Target: a band gap of 4.983 eV for RbClO4 (F-43m), to within 0.005 eV, by varying the biaxial strain in the (001) plane. Calculations were done with PBE in CP2K 2026.2. The settings open to us are limited to -1.2, 0, +1.2 and +2.4 %.

The first run, at 0 %, gives 5.019 eV.

That is too high, and one run does not show which way to go, so we tried +1.2 % next, which gives 4.985 eV. That meets the tolerance, and the search finishes after two runs.